Finding a target ionisation energy among films that contain cadmium

Using r2SCAN in VASP, the ionisation energy was calculated for one candidate at a time, to find which of 12 films that contain cadmium reaches 6.116 eV, within 0.010 eV.

Below, each candidate is listed with its mean nearest-neighbour distance as found in earlier calculations.

| candidate | crystal structure | film | mean nearest-neighbour distance (Å) |
|---|---|---|---|
| Cd3SeS2(010) | Imm2 | 12.6 Å | 2.524 |
| ZnCd2SeS2(100) | I-4m2 | 6.1 Å | 2.433 |
| Mg2Cd3Te5(11-20) | R3m | 6.9 Å | 2.767 |
| MgZn3CdSe5(100) | Imm2 | 6.1 Å | 2.455 |
| CdHgTeS(11-20) | R3m | 4.4 Å | 2.557 |
| Cd2TeS(11-20) | R3m | 6.5 Å | 2.573 |
| Cd2SeS(100) | Pmn2_1 | 6.4 Å | 2.524 |
| CdSb(010) | Pbca | 8.3 Å | 2.800 |
| Cd5Te4S(11-20) | R3m | 9.0 Å | 2.705 |
| MgCd2Te2Se(010) | Cm | 9.0 Å | 2.647 |
| ZnCdO2(11-20) | P3m1 | 8.4 Å | 1.987 |
| Zn2CdSeS2(11-20) | P3m1 | 5.9 Å | 2.347 |

For films that contain cadmium, previous calculations suggest a simple rule: where the mean nearest-neighbour distance is larger, the ionisation energy is mostly lower. The next candidate is picked accordingly.

The search begins with Cd5Te4S(11-20), which gives 5.664 eV.

Since the value is too low, the next candidate should have a smaller mean nearest-neighbour distance. That is ZnCd2SeS2(100), at 2.433 Å, and it yields 5.831 eV.

Below the target, so the search turns to a smaller mean nearest-neighbour distance. For Zn2CdSeS2(11-20), with a mean nearest-neighbour distance of 2.347 Å, the result is 6.114 eV.

That settles it. This crystal is the one looked for, after three runs in total.